### The volume per atom of In2CS (P3m1) as a function of biaxial strain in the (0001) plane

Calculations with PBEsol+D3(BJ) in the unnamed code were used to determine the biaxial strain in the (0001) plane for which In2CS (P3m1) reaches a volume per atom of 19.75 Å³, within 0.05 Å³. The available runs are restricted to -1, 0, +1 and +2 %, and intermediate settings were not computed.

Starting at 0 %, we obtain 20.03 Å³.

So far the result is too high. Because stretching a crystal usually gives it more volume, the search continued with -1 % and obtained 19.73 Å³.

This lies within the tolerance around the target of 19.75 Å³, so the search ends after two runs.